**A search among crystals of space group Fmm2 for a given density of states near the Fermi level**

We look for a crystal among 11 crystals of space group Fmm2 whose density of states near the Fermi level is 0.513 states/eV per atom, to within 0.009 states/eV per atom. Each candidate is calculated in turn with HSE06, using the unnamed plane-wave code.

Earlier calculations provide the volume per atom for every candidate, as summarised below.

| candidate | volume per atom (Å³) |
|---|---|
| TiTa3Si2 | 15.8 |
| Ti3MoSi2 | 14.9 |
| Ta3WSi2 | 15.6 |
| AlCu2Sn3 | 19.5 |
| ZrTa3Si2 | 16.7 |
| HfTa3Si2 | 16.5 |
| Ta3NbSi2 | 16.0 |
| Ta3MoSi2 | 15.6 |
| Zr3MoSi2 | 17.7 |
| Co2Sn3Pb | 18.3 |
| ZrTa2MoSi2 | 16.3 |

For crystals of space group Fmm2, previous results indicate that the density of states near the Fermi level is mostly lower where the volume per atom is larger. This trend is used to choose candidates.

1. A first calculation, for Co2Sn3Pb, yields 0.336 states/eV per atom.
2. That is below the target, so we choose Ta3WSi2, whose volume per atom of 15.6 Å³ is smaller. It gives 0.511 states/eV per atom.

This crystal therefore meets the requirement, which completes the search.